The minimum direct gap of La2Zr2O7 (Fd-3m) should reach 3.944 eV, within 0.008 eV. The strain along [001] under uniaxial stress needed for this is found from PBE calculations in CP2K. Calculations are available only at the following settings: 0, +1.5, +3 and +4.5 %.

At 0 %, the first run yields 4.039 eV. A value that is too high at an extreme setting leaves one direction open. The search moves to +3 %, which gives 3.944 eV. This meets the target of 3.944 eV: +3 % gives 3.944 eV, after two runs.